### Finding the share of Ta replaced by Nb that gives TaGe2 (P6_222) a chosen formation energy

Our goal: tune the share of Ta replaced by Nb until the formation energy of TaGe2 (P6_222) comes to -0.2485 eV/atom, to within 0.0070 eV/atom. Each run is an r2SCAN calculation done in VASP 6.6.1. Keep in mind that runs are possible only at 0, 33.3, 66.7 and 100 %, and at no other setting.

At 66.7 %, our first calculation comes out at -0.2901 eV/atom. The result is too low, and we need a second point to know which way to move. At 100 % we get -0.3352 eV/atom. The linear estimate from the last two runs is about 36 %. We take 33.3 %, the nearest setting we have, which gives -0.2438 eV/atom. That is within the tolerance of the target, so the search ends here.